### Search over pressure for a chosen change in volume per atom of PbO (Pbcm)

For PbO (Pbcm), the pressure that gives a change in volume per atom of -10.9 %, within 0.3 %, is sought with rev-vdW-DF2 calculations in VASP. Available settings for runs: 1, 2, 3 and 4 GPa, and none in between.

Starting at 2 GPa gives -6.7 %. The value exceeds the target, and the right direction is not yet clear. At 4 GPa, the result is -10.8 %. That is close enough to -10.9 %, within tolerance, so no further run is made.